This section concerns the thickness of a film with (0001) faces needed for the electron affinity of Na3Bi (P6_3/mmc) to reach 2.49 eV, within a tolerance of 0.02 eV. I ran LDA calculations in SIESTA at successive settings. Calculations can be carried out only at the following settings: 4.8, 9.6, 14.4 and 19.3 Å.

I started the search at 14.4 Å, which gave 2.45 eV. With the result below the target and no direction yet known, I tried 9.6 Å next, which gave 2.41 eV. This step went the wrong way, so the next run used 19.3 Å, on the opposite side. It gave 2.50 eV. This lies within the tolerance around the target of 2.49 eV, so I ended the search after three runs.